Target density of ZrTi3O8 (C222) and the corresponding biaxial strain in the (010) plane

At what biaxial strain in the (010) plane does ZrTi3O8 (C222) have a density of 4.04 g/cm³, within 0.01 g/cm³? This is determined by calculation, using PBE in ABINIT 10.8.3. Runs are limited to -1.5, 0, +1.5 and +3 %, and no intermediate settings are available.

The first run, at +3 %, gives 3.97 g/cm³. With the current result too low, the search moves to 0 %, because stretching a crystal usually lowers its density. The new value is 4.05 g/cm³. The value falls within tolerance, which concludes the search after two runs. For exactly 4.04 g/cm³, interpolation between the runs gives a setting of about +0.37 %.